Which of 12 crystals of space group R-3m has a mean nearest-neighbour distance of 2.580 Å, within 0.030 Å? The mean nearest-neighbour distance is calculated with MACE-MPA-0 in MACE, one candidate at a time.

The candidates are listed with their known mean atomic masses:

```
candidate   mean atomic mass (u)
B4C                        11.05
ScAl2InN4                  33.72
NiCu5                      62.74
CdPbSe2                   119.39
MnCoNi6                    58.25
TiMoN2                     42.96
Sc2Al2InN5                 32.87
Al3Cu4                     47.88
Zr2FeCo3                   69.18
Zn2HgO3                    63.22
PtTe                      161.34
Hf3Sb2                    155.80
```

Earlier results for crystals of space group R-3m show that those with a higher mean atomic mass mostly have a larger mean nearest-neighbour distance. This trend, which holds for crystals of space group R-3m, was used to guide the choice.

1. First run, PtTe: mean nearest-neighbour distance 2.628 Å.
2. Too high. Next is Hf3Sb2, whose mean atomic mass is lower (155.80 u). Result: 2.956 Å.
3. The result for Hf3Sb2 moved away from the target, against the rule of thumb. The mean atomic mass is therefore not all that counts. The search is continued. To bring the value down, CdPbSe2 is calculated (mean atomic mass 119.39 u, lower): 2.944 Å.
4. This is too high, so a crystal with a lower mean atomic mass is taken next: Zn2HgO3, with 63.22 u. It gives 2.083 Å.
5. Below target, hence a candidate with a higher mean atomic mass: Zr2FeCo3 (mean atomic mass 69.18 u) gives 2.584 Å.

This crystal is the one sought, and the search ends here.